This study seeks the pressure that brings the minimum direct gap of HfSiC2 (P6_3mc) to 0.97 eV, within 0.01 eV, by means of PBEsol calculations with VASP. In the present work, only the settings 0, 2.5, 5, 7.5 and 10 GPa were accessible to calculation.

At 0 GPa, the first result is 1.04 eV. A result that is too high at the outermost setting leaves only one direction open. The subsequent run therefore used 5 GPa, for which the value was 0.99 eV. The straight line through the preceding two runs meets the target at roughly 7.0 GPa. At the nearest available setting, 7.5 GPa, the result is 0.96 eV. This value lies within the tolerance, and the search therefore ends after three runs.

All runs described above are collected in the table below, in chronological order.

| pressure (GPa) | minimum direct gap (eV) |
|---|---|
| 0 | 1.04 |
| 5 | 0.99 |
| 7.5 | 0.96 |